## Selection by minimum direct gap among crystals that contain phosphorus

Which of 12 crystals that contain phosphorus has a minimum direct gap of 5.12 eV, within 0.10 eV? The minimum direct gap is calculated with r2SCAN in the unnamed plane-wave code, one candidate at a time. The mean atomic mass of each candidate is already known:

| candidate | structure | mean atomic mass (u) |
|---|---|---|
| InPSe2S2 | C2 | 61.31 |
| Al2In4As5P | P3m1 | 76.57 |
| SrCdPF | P4/nmm | 62.50 |
| AlGaP2S8 | C2 | 34.59 |
| AlInBP3 | Cm | 40.92 |
| Al2GaInSbP3 | P1 | 56.65 |
| Ga7BP8 | Pm | 46.67 |
| BaAgP | P6_3/mmc | 92.06 |
| Mg2PN3 | Cmc2_1 | 20.27 |
| ZnSnAsP | Cc | 72.50 |
| BP | zinc blende | 20.89 |
| Ga5BP6 | Cm | 45.44 |

In earlier results for crystals that contain phosphorus, the minimum direct gap is mostly smaller where the mean atomic mass is higher. Candidates are chosen accordingly. The first candidate is BaAgP, with a minimum direct gap of 0.79 eV. This is too low, so a crystal with a lower mean atomic mass comes next: Mg2PN3, with 20.27 u. It gives 5.08 eV. The result is within the tolerance, and this crystal is the one sought.